Target for this search: a band gap of 2.176 eV, within 0.090 eV, among 12 crystals of space group Pm. Candidates are calculated in turn with PBEsol in CP2K. Relaxation of the structures had been done with LDA before this step.

The table gives the known mean atomic mass of every candidate.

```
candidate      mean atomic mass (u)
Ta3NbO10                      56.84
KTlH4N2                       34.44
Ti5Nb3                        64.76
Ni4Si3Ge                      48.96
TaNbO5                        50.55
Nb2W3C2N3                     80.34
Zr5Nb3                        91.85
Hf5Nb3                       146.40
Zn8Cd2Te5Se4S                 86.69
RbKH4N2                       19.58
Si2GeN4                       26.40
KNaH4N2                       11.77
```

Guiding the choice is a rule from earlier results for crystals of space group Pm: as mean atomic mass rises, band gap mostly falls.

1. For the first candidate, KTlH4N2, the band gap comes out at 0.724 eV.
2. The value lies below the target. A candidate with a lower mean atomic mass is needed. RbKH4N2, at 19.58 u, gives 2.211 eV.

That matches 2.176 eV closely enough, so the search stops after two runs.